### Finding the strain along [001] under uniaxial stress that gives HfTiO4 (I4_1md) a desired band gap

We want to find the strain along [001] under uniaxial stress at which HfTiO4 (I4_1md) has a band gap of 3.48 eV, to within 0.01 eV, using LMBJ calculations in VASP. The crystal structures had been relaxed beforehand with HSE06. Calculations are available only at the following settings: 0, +1.2, +2.4 and +3.6 %.

At 0 %, the first run gives 3.58 eV.

Starting at the limit of the range, the first run gave too high a value. The remaining settings all lie on one side of it. Of these, +1.2 % comes next. Its run gives 3.55 eV.

Following a straight line through the previous two results leads to about +4.0 %, so the next run is at +3.6 %. It gives 3.48 eV.

This is close enough to 3.48 eV to end the search, which took three runs in total.